# Finding the biaxial strain in the (0001) plane that gives ZnHgSeS (R3m) a chosen maximum zone-centre phonon frequency without LO shift

For ZnHgSeS (R3m), we search for the biaxial strain in the (0001) plane that brings the maximum zone-centre phonon frequency without LO shift to 280.5 cm⁻¹, accepting any result within 1.0 cm⁻¹. All runs use LDA in CP2K 2026.2. Runs are available at -3, -1.5, 0, +1.5 and +3 % and at no other settings.

The first run, at +3 %, gives 270.9 cm⁻¹.

With the starting setting at the edge of what is available and its result below the target, the search can only proceed in one direction. It moves to 0 %, where the calculation returns 280.4 cm⁻¹. That is within the tolerance, and the search stops here, after two runs in total.